Here we look for a strain along [0001] under uniaxial stress that brings the uniaxial stress of Sc3AlO6 (R3) to 3.24 GPa. The tolerance is 0.70 GPa. The runs use PET-MAD-S 1.6 in UPET 0.3.1. Only a fixed set of settings can be run: -3, -1.5, +1.5 and +3 %.

We start at −3 %. The result is −6.79 GPa. With the value too low, we look to what we know: more stretching needs more tensile stress. This points to +1.5 %, which gives 3.50 GPa. This is close enough to the target of 3.24 GPa, and we stop after two runs. Between the runs, interpolation gives about +1.39 % for exactly 3.24 GPa.